The aim is to find the biaxial strain in its plane that brings the density of states near the Fermi level of LaBr2 (single layer) to 1.49 states/eV per atom, within 0.01 states/eV per atom. This is done by a sequence of calculations with PBEsol in ABINIT. The structures used here had previously been relaxed with PBE. The settings open to calculation are restricted to 0, +1, +2 and +4 %.

A first calculation is made at +2 %, giving 1.54 states/eV per atom. This value is too high. Since a single run does not show in which direction to proceed, a second run is made at +1 %. It gives 1.52 states/eV per atom.

A straight line through the last two runs reaches the target at about −0.5 %. The nearest available setting is 0 %, which gives 1.49 states/eV per atom. At 0 %, a value of 1.49 states/eV per atom is obtained, which meets the target. In all, three runs were required.

The runs described above are listed in the table below in the order in which they were carried out.

\begin{tabular}{lr}
\hline
strain (\%) & DOS within 0.2 eV of the Fermi level (states/eV per atom) \\
\hline
2 & 1.54 \\
1 & 1.52 \\
0 & 1.49 \\
\hline
\end{tabular}